For AlGaNiRu (P4mm), the question was at which biaxial strain in the (001) plane its mean nearest-neighbour distance would equal 2.507 Å, to within 0.002 Å. Runs with PET-OMAD-S in UPET were made to answer it. The calculations were restricted to the settings -3, -2, -1 and 0 %, and no other values were accessible.

The first value obtained, at 0 %, was 2.531 Å.

The result up to this point had been too high. As stretching a crystal usually moves its atoms apart, -2 % lay on the side that should correct this, and it gave 2.508 Å. The result lay within the tolerance of the target, so the search for 2.507 Å was complete after two runs.